The question is which of 13 crystals that contain tungsten reaches an effective hole mass of 0.696 mₑ within 0.010 mₑ. Calculations with r2SCAN+rVV10 in VASP 6.6.1 address one candidate at a time. Before these calculations, all structures had been relaxed with PBE+D3(BJ).

The table below lists the band gap of every candidate, taken from earlier calculations.

| candidate | structure | band gap (eV) |
|---|---|---|
| WMoSe4 | Pmma | 0.856 |
| WMoO4 | Cm | 0.902 |
| WMoSe3S | Cm | 0.861 |
| W3MoTeSe4S3 | Pm | 0.785 |
| W4Se5S3 | Pm | 0.914 |
| WMo3Se8 | Pmm2 | 0.850 |
| W3MoSe8 | Imm2 | 0.921 |
| WMoTe2Se2 | P3m1 | 0.701 |
| WSeS | Imm2 | 0.942 |
| W2Se3S | P3m1 | 0.903 |
| WMoTeSe3 | Pmn2_1 | 0.788 |
| WMoS4 | R3m | 0.908 |
| W4SeS7 | Cm | 0.958 |

The choice relies on earlier results for crystals that contain tungsten: where the band gap is larger, the effective hole mass is mostly smaller.

W2Se3S is calculated first: 0.722 mₑ. A candidate with a larger band gap should bring the value down. The next one is W4Se5S3, whose band gap is 0.914 eV, and it gives 0.701 mₑ. This is the crystal that was sought. The search ends.